# Which of the crystals of space group P-3m1 that contain silicon has the wanted maximum zone-centre phonon frequency without LO shift

We search 8 crystals of space group P-3m1 that contain silicon for one with a maximum zone-centre phonon frequency without LO shift of 429.01 cm⁻¹. A deviation of up to 30.00 cm⁻¹ is accepted. Each candidate is calculated in turn with SevenNet-0 in SevenNet.

The table below lists the mean atomic mass of each candidate. These values are already known.

```
candidate,mean atomic mass (u)
Ni2IrSi6,53.12
K2Si2Sn2O7,37.21
Ni3PtSi2,71.22
HfTiIn2Si2,85.36
SnSiO4,35.13
K2Si2Ge2O7,30.12
Co2NiSi6,38.34
Ni2RuSi6,43.00
```

Earlier results for crystals of space group P-3m1 that contain silicon help here. In them, mean atomic mass and maximum zone-centre phonon frequency without LO shift mostly move in opposite directions. The choice of candidate follows from this. The first candidate is Ni2RuSi6. Its maximum zone-centre phonon frequency without LO shift comes out at 359.51 cm⁻¹. Since the result is too low, the next candidate has a lower mean atomic mass. It is Co2NiSi6, whose mean atomic mass is 38.34 u. The calculation gives 383.35 cm⁻¹. This result is too low. A crystal with a lower mean atomic mass is tried next. That is SnSiO4, with a mean atomic mass of 35.13 u. It gives 1127.96 cm⁻¹. This result is too high. A crystal with a higher mean atomic mass is tried next. That is K2Si2Sn2O7, with a mean atomic mass of 37.21 u. It gives 941.29 cm⁻¹. The closest result of the search was 383.35 cm⁻¹, found for Co2NiSi6. By the guiding rule and the values obtained, the wanted mean atomic mass lies between 37.21 u and 38.34 u. None of the untried candidates reaches that range. The search ends at this point.